## Search over share of P replaced by As for a chosen lattice parameter c of InBPN (P3m1)

I search for the share of P replaced by As that gives InBPN (P3m1) a lattice parameter c of 5.7117 Å (tolerance 0.0060 Å), calculating with PET-OMat-S in UPET. My calculations are restricted to 0, 25, 50, 75 and 100 %, so the answer has to come from those runs.

At 75 % the first run gives 5.8131 Å. The value is above the target, but one point is not enough to know which way to go. At 25 % I get 5.7440 Å. Taking the last two points as a straight line puts the target at roughly 2 %, so I go to 0 %, the nearest setting. It gives 5.7101 Å. That is within the tolerance, so I stop here after three runs.